# Pressure as a control on the lattice parameter a of Ge6TeSe5 (C2/m)

We ask at which pressure the lattice parameter a of Ge6TeSe5 (C2/m) reaches 12.7747 Å, within 0.0200 Å, and answer with MS2 calculations in VASP 6.6.1. We treat the settings as a discrete list: 0, 2, 4 and 8 GPa. A run at any value outside this list is not possible.

At 0 GPa, our first run yields 13.1974 Å. So far the result is too high. We know that pressure usually shortens the lattice parameters. This points us to 4 GPa, and the run there gives 12.9661 Å. If we draw a straight line through the last two results, it hits the target near 7.3 GPa. At 8 GPa, the nearest setting, we obtain 12.7715 Å. This result meets the target within the tolerance, and the search ends.